# Finding a crystal with the wanted band gap among crystals that contain hafnium

This search covers 11 crystals that contain hafnium. The goal is a band gap of 3.5 eV within 0.1 eV, and we calculate candidates one at a time using PBEsol in Quantum ESPRESSO. Earlier calculations give the formation energy of each candidate, listed below.

```
candidate,structure,formation energy (eV/atom)
BaSrHfTiO6,Pmmm,-3.33
HfTiGe2O6,P4/mmm,-2.12
HfRh3,Cu3Au type,-0.76
Hf2TiVO8,Cmm2,-3.13
Hf4Al2CN,P-3m1,-0.97
HfTi2NbSi4,Pmmm,-0.53
ZrHf2O6,I4/mmm,-3.55
Sr2HfMnO6,I4/m,-2.94
Ba2Sr2ZrHf3O12,P4mm,-3.44
ZrHf2Si2GeN8,C2,-1.20
HfWN2O2,Pc,-1.87
```

For crystals that contain hafnium, earlier calculations suggest that the formation energy and the band gap tend to move in opposite directions: a higher formation energy mostly means a smaller band gap. That guides which candidate to try.

First up is Sr2HfMnO6, with a band gap of 1.4 eV. Below the target. ZrHf2O6 has a lower formation energy, -3.55 eV/atom, and gives 3.5 eV. This is the crystal we were looking for, so the search stops here.